We calculate the maximum zone-centre phonon frequency without LO shift of 10 crystals of space group Cm one after another, with MACE-MPA-0 in MACE 0.3.16, until one lands within 20.0 cm⁻¹ of 104.7 cm⁻¹. The table lists the mean nearest-neighbour distance of every candidate, taken from earlier calculations.

| candidate | mean nearest-neighbour distance (Å) |
|---|---|
| In3AuSn | 3.076 |
| AlGa4InAs6 | 2.495 |
| Zn3HgSe2S2 | 2.429 |
| Cu2GeTe3 | 2.587 |
| ZrHf2Ti3N6 | 2.135 |
| FeCoPd2 | 2.551 |
| In4Sb2AsP | 2.676 |
| Zr2V2SeS7 | 2.414 |
| MgCu2SiSe3S | 2.305 |
| Ta3NbO8 | 1.978 |

Among crystals of space group Cm, earlier results show that a larger mean nearest-neighbour distance mostly goes with a lower maximum zone-centre phonon frequency without LO shift. This guides the choice.

For Zr2V2SeS7, the first candidate, the calculation gives 346.5 cm⁻¹.

That is too high, so the next candidate has a larger mean nearest-neighbour distance: In4Sb2AsP, at 2.676 Å. It gives 284.2 cm⁻¹.

Since the value is too high, we choose In3AuSn, whose mean nearest-neighbour distance is larger at 3.076 Å. Its result is 113.8 cm⁻¹.

The value falls within the tolerance, which makes this the crystal the search looks for.